Crystals that contain titanium screened for a target volume per atom

We search 12 crystals that contain titanium for a volume per atom of 16.0 Å³, within 0.2 Å³. Each candidate needs its own calculation. These use SevenNet-0 in SevenNet 0.13.0.

We already have the mean atomic mass of each candidate. The table shows these values.

| candidate | structure | mean atomic mass (u) |
|---|---|---|
| Zr2TiPb3O9 | Cm | 66.39 |
| TiPdGe | P-62m | 75.64 |
| TiMnO3 | R-3 | 30.16 |
| ZrTi2N3 | P-3m1 | 38.16 |
| MgTiO3 | R-3c | 24.03 |
| CaTi2PbO6 | Imm2 | 43.90 |
| Mg2HfTiO6 | P4/mmm | 37.10 |
| TiNbCN | R3m | 41.70 |
| HfTiCO | P4/mmm | 63.59 |
| TiTaMo | I4mm | 108.26 |
| HfTiTaNbN4 | P2 | 69.53 |
| HfTiCN | P4/mmm | 63.09 |

The choice is guided by earlier results for crystals that contain titanium. In those, the mean atomic mass and the volume per atom mostly increase together. A higher mean atomic mass therefore points to a larger volume per atom.

The first candidate is TiNbCN. Its volume per atom comes out as 10.6 Å³.

The last result is too low. We therefore try TiTaMo, whose mean atomic mass of 108.26 u is higher. This gives 16.7 Å³.

The last result is too high. We therefore try TiPdGe, whose mean atomic mass of 75.64 u is lower. This gives 16.0 Å³.

The tolerance is met. We have found the crystal we were looking for.